For ZrHf2NbN4 (Cmmm), I searched for the strain along [001] under uniaxial stress that sets its volume per atom to 11.408 Å³, within 0.010 Å³, using r2SCAN in the unnamed plane-wave code. Only the following settings could be computed: -4.5, -3, -1.5 and 0 %.

At 0 %, the result is 11.486 Å³.

So far the value was too high. It is well established that stretching a crystal usually gives it more volume, so the next setting to try was -3 %, and it gave 11.336 Å³.

A straight line through the last two runs reaches the target at about -1.6 %. The nearest setting available is -1.5 %, and it gives 11.411 Å³.

This is within the tolerance, so the search is over.